The pressure is sought at which the effective hole mass of YTaO4 (P2/c) reaches 1.91 mₑ, within 0.01 mₑ. This is answered by calculations with PBE in VASP 6.6.1. Calculations can be carried out at 0, 2.5, 5 and 7.5 GPa, and at no other settings.

The first run is made at 7.5 GPa. It gives 1.88 mₑ. Too low a value was returned by the first run. That run had been made at an extreme setting. For this reason the remaining candidates all lie on one side, and 2.5 GPa is taken next. The result is 1.96 mₑ.

The target is placed at about 5.6 GPa by a straight line through the last two runs. The run at 5 GPa, the nearest setting, gives 1.91 mₑ. The target of 1.91 mₑ is therefore reached within the tolerance. The search stops here.

The runs are collected in the table below. They are given in the order in which they were carried out.

| pressure (GPa) | hole mass (mₑ) |
|---|---|
| 7.5 | 1.88 |
| 2.5 | 1.96 |
| 5 | 1.91 |